This section finds the shear strain between [1-100] and [11-20] that gives Al (P6_3/mmc) a Fermi velocity of 13.066 ×10⁵ m/s. The tolerance is 0.005 ×10⁵ m/s. LDA calculations in FLEUR MaX-R8.1 are used. Structures were taken from an earlier relaxation with PBE. Only the settings 0, +0.75, +1.5 and +2.25 % can be used.

A first calculation at 0 % yields 13.099 ×10⁵ m/s. The search started at an end of the range. That result is too high. The remaining settings all lie on one side. We run +1.5 % next and obtain 13.033 ×10⁵ m/s. A linear estimate from the last two runs puts the target near +0.75 %. We run at +0.75 %, the closest setting, and get 13.068 ×10⁵ m/s. This value is within the tolerance of the target. The search took three runs in total.

All runs described above are listed here in order.

```
strain (%),mean Fermi velocity (×10⁵ m/s)
0,13.099
1.5,13.033
0.75,13.068
```